# How the share of Al replaced by In sets the density of ScAl3O6 (R3)

In this example, the question is at which share of Al replaced by In the density of ScAl3O6 (R3) reaches 5.84 g/cm³, within 0.10 g/cm³. To answer it, we run calculations with PBEsol in VASP. In this tutorial, the only settings we can run are 0, 33.3, 66.7 and 100 %.

Starting at 33.3 %, the result is 4.99 g/cm³. This value is below the target, and one point alone does not show the direction to move. A second run at 100 % gives 6.45 g/cm³.

Using a straight line through the two latest results, the estimate is about 72 %. The closest setting we can use is 66.7 %, and it yields 5.88 g/cm³. That is within the tolerance of the target, so the search is finished.